## Finding a crystal with a given density among crystals of three elements

Calculations with PBE in VASP 6.6.1 were used to find, among 9 crystals of three elements, one whose density is 5.031 g/cm³, within 0.300 g/cm³. One candidate was calculated at a time. For each candidate, the mean atomic mass, which was known beforehand, is given in the following table.

| candidate | structure | mean atomic mass (u) |
|---|---|---|
| Ti2SeS | R-3m | 52 |
| ZnSeS | Pmmm | 59 |
| K3SbI | Pm-3m | 73 |
| ZrHf2Ge3 | Cmcm | 111 |
| IrRu3Si | Pm-3m | 105 |
| MgFeCl2 | R-3m | 38 |
| Ga3SbAs2 | Imm2 | 80 |
| WCl4F2 | Imm2 | 52 |
| Be2SeO4 | I-4 | 23 |

In the search, use was made of earlier results for crystals of three elements, which show that a higher density is mostly found together with a higher mean atomic mass.

The first candidate taken was MgFeCl2, and its density came out as 3.585 g/cm³. To bring the result up, Ti2SeS was taken next, as its mean atomic mass of 52 u is higher. It gave 5.152 g/cm³. This crystal is therefore the one that was looked for, and the search was ended there.